### Dependence of the static permittivity of Ba2CaTeO6 (Fm-3m) on pressure

The pressure at which the static permittivity of Ba2CaTeO6 (Fm-3m) reaches 18.0, within 0.4, is sought by calculations with PBE in the unnamed code. Calculations can be carried out at 0, 3, 6 and 12 GPa and at no other settings.

A first run is made at 0 GPa and gives 22.5. The first run was made at one end of the available settings, and its value was too high. Only settings on one side remain, so 3 GPa was run next. It gave 19.6. The last two runs, joined by a straight line, point to about 4.7 GPa. The nearest setting that can be used is 6 GPa, where 17.7 is found. The target of 18.0 is thereby met within the tolerance. No further runs are needed.

The table below lists every run described above, in the order performed.

| pressure (GPa) | static relative permittivity |
|---|---|
| 0 | 22.5 |
| 3 | 19.6 |
| 6 | 17.7 |